Which of 12 crystals that contain zinc has a transverse speed of sound of 4.197 km/s, within 0.070 km/s? The transverse speed of sound is calculated with rigid-ion Morse in LAMMPS 22 Jul 2025 for one candidate at a time.

The table below lists the volume per atom of every candidate, taken from earlier calculations.

```
candidate       structure  volume per atom (Å³)
Zn4Si3GeO12            R3                   9.0
MgZn3Ge4O12            C2                  12.9
Mg3ZnSi2Sn2O12         R3                  10.3
Mg4Zn3O7             C2/m                   9.3
MgZn5O6                Cm                  11.7
MgZnSiGeO6             R3                   9.5
MgZnO2               R-3m                   9.3
MgZn5O6              P31m                  11.7
MgZn6O7                Cm                  11.7
Zn4SiSnO8           F-43m                  10.5
ZnCr4CoO8           F-43m                  10.5
SrZnSi2O6            C2/c                  11.7
```

Among crystals that contain zinc, a larger volume per atom mostly goes with a lower transverse speed of sound, according to earlier results. The search uses this.

1. Starting with SrZnSi2O6, the calculation gives 3.623 km/s.
2. Below target. Zn4SiSnO8, whose volume per atom is smaller at 10.5 Å³, gives 2.918 km/s.
3. The value for Zn4SiSnO8 departs from the target, against expectation from volume per atom. Other factors matter. The search continues. As the last result is too low, we pick Mg4Zn3O7, whose volume per atom of 9.3 Å³ is smaller, and find 4.532 km/s.
4. A straight line through the last two results puts the target at a volume per atom of about 9.5 Å³. Nearest among those left: MgZnSiGeO6 (9.5 Å³), giving 4.153 km/s.

This crystal is the one sought. Search complete.